For SiGe (Cm), the question is which biaxial strain in the (010) plane gives a volume per atom of 21.8 Å³, to within 0.1 Å³. It is answered with Tersoff calculations in LAMMPS. Runs can be performed only at -1.6, -0.8, 0, +0.8 and +1.6 %.

A first run at 0 % yields 21.3 Å³. Current value: too low. As stretching a crystal usually gives it more volume, the search turns to +0.8 %, which returns 21.5 Å³. From the last two runs, a linear estimate places the target at roughly +2.00 %. The run at +1.6 %, the nearest setting, yields 21.8 Å³. That is close enough to 21.8 Å³, and the search finishes here.